### Finding the biaxial strain in the (100) plane at which LiMgN (Pnma) reaches a target minimum direct gap

At which biaxial strain in the (100) plane does the minimum direct gap of LiMgN (Pnma) come to 3.963 eV, within 0.009 eV? This was determined from PBE0@PBE calculations in GPAW 26.7.0. For the geometries, we relied on an earlier relaxation with PBEsol. Only the settings -4.5, -3, -1.5 and 0 % are accessible in the present set of runs.

At 0 %, the initial calculation yields 4.132 eV.

−1.5 % was tried next, because the first run, made at the end of the range of settings, gave a value that was too high and left candidates on one side only. It gave 4.089 eV.

The last step went in the right direction but not far enough, so we continued to −4.5 %, which gives 3.958 eV.

No further settings were tried, as this value falls within the tolerance. The search thus required three runs.

By interpolation between the calculated points, 3.963 eV is attained at about −4.39 %.